To find the pressure for which the mean nearest-neighbour distance of BAsO4 (I-4) equals 1.4987 Å within 0.0006 Å, we run a series of r2SCAN calculations in VASP. We can run calculations at 0, 3, 6 and 9 GPa, and at no other settings.

Our first run is at 3 GPa and gives 1.5037 Å.
It is well established that pressure usually brings the atoms closer together. With the current value too high, the sensible next choice is 9 GPa, and it yields 1.4969 Å.
Since the results at 3 GPa and 9 GPa bracket the target, the next run is at 6 GPa, in between. It yields 1.5000 Å.
Settings 6 GPa and 9 GPa are neighbours, and the target of 1.4987 Å lies between their results. Both are outside the tolerance, so the search ends here without success. Of the two, 6 GPa is closer, at 1.5000 Å. Joining the two results with a straight line suggests the target would be reached at about 7.3 GPa.